We are given 9 crystals of space group P3m1 and need one with a maximum zone-centre phonon frequency without LO shift of 633 cm⁻¹, to within 20 cm⁻¹. Candidates are calculated one by one using MACE-MPA-0 in MACE 0.3.16. Here are the candidates together with their mean nearest-neighbour distance, taken from earlier calculations.

```
candidate    mean nearest-neighbour distance (Å)
HgPbSe2                                     2.81
TaMo7N8                                     2.18
Zr3Nb3C4                                    2.22
HfSi4Ge2C3                                  2.10
Co4Ag5Sn3                                   2.66
YZr2Ti                                      3.08
Al8Bi3Sb3P2                                 2.61
La2Lu2Y2O9                                  2.30
GaCuS2                                      2.28
```

Since earlier results for crystals of space group P3m1 show that a larger mean nearest-neighbour distance mostly comes with a lower maximum zone-centre phonon frequency without LO shift, the mean nearest-neighbour distance serves as a guide.

Starting with Al8Bi3Sb3P2, the calculation gives a maximum zone-centre phonon frequency without LO shift of 390 cm⁻¹.

As the value falls short of the target, the next candidate should have a smaller mean nearest-neighbour distance. This is GaCuS2, at 2.28 Å, which gives 353 cm⁻¹.

For GaCuS2, the outcome runs against the tendency, so mean nearest-neighbour distance does not account for everything. The search goes on. As the value falls short of the target, the next candidate should have a smaller mean nearest-neighbour distance. This is TaMo7N8, at 2.18 Å, which gives 635 cm⁻¹.

With this crystal the search ends after three runs.